**Setting biaxial strain in the (001) plane so that GeSn3O8 (C2/m) has the wanted mean nearest-neighbour distance**

The aim is to find the biaxial strain in the (001) plane at which GeSn3O8 (C2/m) has a mean nearest-neighbour distance of 1.9856 Å, to within 0.0020 Å. The runs use PBEsol in VASP. The settings available for the runs are -3, -1.5, 0, +1.5 and +3 %, and no others.

The first run, at 0 %, gives 1.9684 Å. The value so far is too low. Since stretching a crystal usually moves its atoms apart, we move to +1.5 %, which gives 1.9768 Å.

Following a straight line through the two latest results, the target should lie near +3.1 %. The run at +3 %, the nearest setting, gives 1.9849 Å. That result is close enough to the target of 1.9856 Å, and we stop after three runs.